**Tuning the density of KNaI2 (R-3m) through the biaxial strain in the (0001) plane**

This search looks for the biaxial strain in the (0001) plane that gives KNaI2 (R-3m) a density of 3.528 g/cm³, within 0.010 g/cm³. Each run is a calculation with PBEsol in SIESTA. Runs were possible at a fixed set of values, namely -3, -1.5, 0, +1.5 and +3 %.

The first run, at −3 %, gives 3.603 g/cm³.

The result is too high. Basic physics says that stretching a crystal usually lowers its density. This makes −1.5 % the sensible next setting. It returns 3.547 g/cm³.

The step helped, but it fell short. We go further, to 0 %. There the value is 3.496 g/cm³.

The two neighbouring settings −1.5 % and 0 % enclose the target of 3.528 g/cm³. Yet neither result lands within the tolerance. There is no setting in between to try. The best available is −1.5 %, at 3.547 g/cm³. A linear estimate places the target near −0.9 %.